# Screening crystals that contain aluminium for a target band gap

Target: a band gap of 7.60 eV, within 0.20 eV. Candidates: 12 crystals that contain aluminium. Method: PBE0 in VASP, one candidate at a time. The crystal structures were relaxed with PBEsol before these calculations. Candidates and their known mean atomic mass:

| candidate | structure | mean atomic mass (u) |
|---|---|---|
| Sc2AlInO6 | P-6m2 | 32.77 |
| LaScAlBiO6 | I-4 | 51.58 |
| Al3In2SbAs4 | R3m | 73.20 |
| AlGaIn6N8 | Cm | 56.11 |
| ScAl3Ga2N6 | C2/m | 29.12 |
| Al4SbAs2P | Pm | 51.31 |
| ScAlSi2O7 | C2 | 21.83 |
| Al2Ga3P4N | R3m | 40.10 |
| Al2Ga3As3P2 | Cm | 54.98 |
| ScAl2GaO6 | P-3m1 | 26.46 |
| Al10Sb3As2P5 | Pm | 46.99 |
| Sc2AlBiO6 | P-6m2 | 42.19 |

For crystals that contain aluminium, earlier results link the two properties. Those with a higher mean atomic mass mostly have a smaller band gap. The next candidate is chosen on this basis.

The first candidate is Sc2AlInO6. Its band gap comes out as 4.83 eV.

The result is below the target. Next is ScAlSi2O7, whose mean atomic mass is lower, at 21.83 u. It gives 7.48 eV.

With 7.48 eV, ScAlSi2O7 meets the target of 7.60 eV. The search used two runs.